Screening crystals of four elements by formation energy

Which of 9 crystals of four elements has a formation energy of -3.103 eV/atom, within 0.070 eV/atom? The formation energy is calculated with HSE06 in VASP for one candidate at a time.

Earlier calculations provide the mean nearest-neighbour distance for every candidate, as collected in the following table.

| candidate | mean nearest-neighbour distance (Å) |
|---|---|
| Ga2Cu2TeS3 (C2) | 2.3476 |
| Ca2RuBiO6 (Fm-3m) | 2.1543 |
| GaCd2AuS4 (I-42m) | 2.3864 |
| Hf2SiGeO8 (I-4m2) | 1.7502 |
| MgSnBiP (I2_12_12_1) | 2.6419 |
| AlGaAu2S4 (I-4) | 2.3321 |
| ZnSiBiSb (I2_12_12_1) | 2.6296 |
| CaAlAsO (P6_3mc) | 2.0772 |
| GaAuHg2Te4 (I-4) | 2.7150 |

For crystals of four elements, earlier results indicate that the formation energy is mostly higher where the mean nearest-neighbour distance is larger. The search uses this as a guide. The first candidate is GaAuHg2Te4, and its formation energy comes out as -0.295 eV/atom. Too high a result calls for a smaller mean nearest-neighbour distance, and Hf2SiGeO8, with 1.7502 Å, gives -3.066 eV/atom. The crystal thus meets the target within the tolerance, and the search ended.